Among 11 crystals that contain ruthenium, we seek one with a formation energy of -2.060 eV/atom to within 0.090 eV/atom, calculating the formation energy with r2SCAN in VASP for one candidate at a time. For each candidate, the mean atomic mass is available in advance and is shown below.

| candidate | structure | mean atomic mass (u) |
|---|---|---|
| CoRu | NiAs type | 80 |
| Al4CuRu | Cmmm | 45 |
| NiRu2 | Immm | 87 |
| RhRu3 | P-6m2 | 102 |
| Ru2Mo | I4/mmm | 99 |
| RuSi2 | fluorite | 52 |
| Co2Ni2RuSi10 | R3m | 41 |
| Nb3RuCN2 | I4mm | 60 |
| La2TiRuO6 | P4/mmm | 52 |
| Sc2FeRuO6 | C2/m | 34 |
| Ti3Ru4 | I4/mmm | 78 |

For crystals that contain ruthenium, earlier data suggest that the formation energy is mostly higher where the mean atomic mass is higher, which is used to direct the search.

We begin with Ti3Ru4, for which the formation energy is -0.296 eV/atom.

The result is above the target, so Sc2FeRuO6, with a lower mean atomic mass of 34 u, is calculated next and gives -2.047 eV/atom.

The result agrees with -2.060 eV/atom within the tolerance, so this crystal is the one sought.